Calculations with PBE in the unnamed code are used to find the share of Ti replaced by Ni at which the lattice parameter b of YTiO3 (Pnma) equals 7.52 Å to within 0.01 Å. No settings other than 0, 25, 50, 75 and 100 % can be run.

Run 1 at 0 %: 7.68 Å.

With 25 %, the next run gives 7.67 Å. This follows from the first run, which used the outermost setting and returned a value that was too high, so only one side of the range was left to search.

The change was in the right direction but too small, so 50 % is run next and gives 7.64 Å.

Not far enough yet. At 75 %, further along, the value is 7.52 Å.

The search ends here, since the result is close enough to the target. Total: four runs.